Target: a maximum gap near the Fermi level of 1.608 eV, within 0.100 eV. Candidates: 12 vanadium-doped crystals. Method: r2SCAN in VASP, one candidate per run. Earlier calculations give the distance to the site's neighbours of each candidate:

\begin{tabular}{lrrr}
\hline
candidate & crystal structure & defect & mean distance to neighbours (Å) \\
\hline
SrWO4 & I4\_1/a & V-doped, cell of 24 atoms & 1.723 \\
SrSnO3 & R-3 & V-doped, cell of 30 atoms & 1.984 \\
TiPN3 & Amm2 & V-doped, cell of 30 atoms & 1.941 \\
Ba2ZnWO6 & Fm-3m & V-doped, cell of 40 atoms & 1.899 \\
ZnSnO3 & R3c & V-doped, cell of 40 atoms & 1.974 \\
Ti2Si3C5 & P3m1 & V-doped, cell of 30 atoms & 1.920 \\
Ba2ZrHfO6 & P4/mmm & V-doped, cell of 40 atoms & 1.999 \\
Li2ZrTeO6 & R3 & V-doped, cell of 40 atoms & 1.895 \\
TaNbO5 & Immm & V-doped, cell of 28 atoms & 1.938 \\
Na2MoO4 & spinel & V-doped, cell of 28 atoms & 1.720 \\
W3MoO12 & Pmm2 & V-doped, cell of 32 atoms & 1.822 \\
WSnO5 & Pm & V-doped, cell of 28 atoms & 2.012 \\
\hline
\end{tabular}

The choice of the next candidate follows a trend from earlier results for vanadium-doped crystals: where the distance to the site's neighbours is larger, the maximum gap near the Fermi level is mostly smaller.

The first candidate is V-doped Ba2ZrHfO6. Its maximum gap near the Fermi level comes out as 1.264 eV. Since the value is below the target, the search moves to a smaller distance to the site's neighbours. V-doped ZnSnO3, at 1.974 Å, yields 1.726 eV. A straight line through the two latest results gives a distance to the site's neighbours of about 1.980 Å. V-doped SrSnO3 comes nearest with 1.984 Å, and its result is 1.625 eV. The crystal meets the criterion, so no further candidate is needed. Total: three runs.